Target: an effective hole mass of 0.673 mₑ for InBi3Se3S3 (R3m), within 0.005 mₑ, set by biaxial strain in the (001) plane. Runs use LDA in SIESTA. All calculations use structures relaxed earlier with PBE+D3(BJ). Runs can be performed at -2, -1, 0 and +1 % and at no other setting.

First run: 0 %, with 0.616 mₑ. This is too low, and one run does not show which way to go, so a second run follows at +1 %. It gives 0.672 mₑ. This meets the target within the tolerance, and no further runs are needed.